Search over 10 films with (11-20) faces for a surface energy of 2.688 J/m², within 0.080 J/m². Method: PBE. Program: VASP. One candidate per run. Earlier calculations give the mean nearest-neighbour distance of each candidate:

```
candidate	crystal structure	film	mean nearest-neighbour distance (Å)
ZrHfNi2Sn2(11-20)	R3m	6.5 Å	2.5924
CoNi2Si6(11-20)	P-3m1	7.6 Å	2.3206
GaInBiAs(11-20)	R3m	8.9 Å	2.6022
InAuSn(11-20)	P3m1	3.7 Å	2.7463
Ta2AsP(11-20)	P-6m2	8.4 Å	2.5231
Al3As2P(11-20)	P3m1	6.0 Å	2.4094
MgZrN2(11-20)	R-3m	9.7 Å	2.1108
Ga2In2AsP3(11-20)	R3m	4.1 Å	2.3911
LiBC(11-20)	P6_3/mmc	5.5 Å	1.7080
LuAuGe(11-20)	P6_3mc	6.7 Å	2.7615
```

For films with (11-20) faces, earlier results indicate that the surface energy is mostly lower where the mean nearest-neighbour distance is larger. The search uses this to decide which candidate to try. The search starts with Al3As2P(11-20). The result is 0.802 J/m². Too low. Next is a crystal with a smaller mean nearest-neighbour distance, LiBC(11-20) at 1.7080 Å. Result: 2.696 J/m². This is the one that was looked for, with the target of 2.688 J/m² met.